The biaxial strain in the (0001) plane at which the in-plane stress of Ga2In2Se3S (P3m1) attains −2.6 GPa, within 0.2 GPa, was located by means of PBE+D3(BJ) calculations in GPAW 26.7.0. Runs are available at -2.4, -1.2, +1.2 and +2.4 % and at no other settings.

The first run was performed at +2.4 % and gave 2.0 GPa.

The value obtained so far was too high. Since more stretching needs more tensile stress, the next run used +1.2 %, which gave 1.1 GPa.

The last two results, joined by a straight line, point to about −3.7 %. A calculation at the nearest available setting, −2.4 %, gave −2.5 GPa.

The result is within the tolerance, and no further runs were needed. In total the search took three runs.